**Finding the pressure that gives KLaHf2O6 (Fm-3m) a wanted minimum direct gap**

Calculations with PBE in SIESTA are used to determine the pressure at which the minimum direct gap of KLaHf2O6 (Fm-3m) comes to 2.71 eV, within a tolerance of 0.01 eV. It should be kept in mind that the geometries come from a prior relaxation with r2SCAN. A run is possible at each of 0, 3, 6, 9 and 12 GPa, and these are the only settings we can use.

We begin at 6 GPa, where the calculation yields 2.81 eV. The value so far lies above the target. Since one run cannot show the direction to go, we try 9 GPa next and obtain 2.87 eV. The linear estimate based on the two most recent runs is about 1.0 GPa. Since 0 GPa is the nearest setting available, we calculate there and find 2.69 eV. The results at 0 GPa and 6 GPa fall on either side of the target. A run at 3 GPa, in between, yields 2.75 eV. Between the neighbouring settings 0 GPa and 3 GPa the result passes the target of 2.71 eV, but neither of them lands within the tolerance. The search therefore stops here, with 0 GPa as the closest setting at 2.69 eV. Drawing a straight line between the two results, one would expect to hit the target at about 1.0 GPa.